The aim of this search is to find the strain along [100] under uniaxial stress at which the uniaxial stress of CeAlGe (I4_1md) reaches −1.12 GPa, within 0.20 GPa. Each run is a SevenNet-l3i5 calculation in SevenNet. No run can be made at settings other than -3, -1.5, +1.5 and +3 %.

At −3 %, the first calculation gives −2.16 GPa. A result that is too low can be corrected with a known relation, namely that more stretching needs more tensile stress. Following it, the search continues at +1.5 %, which gives 1.10 GPa. The last two results define a straight line that reaches the target at about −1.6 %. Since the closest setting available is −1.5 %, the next run uses it and gives −1.08 GPa. With this result inside the tolerance, the workflow stops, having used three runs in total.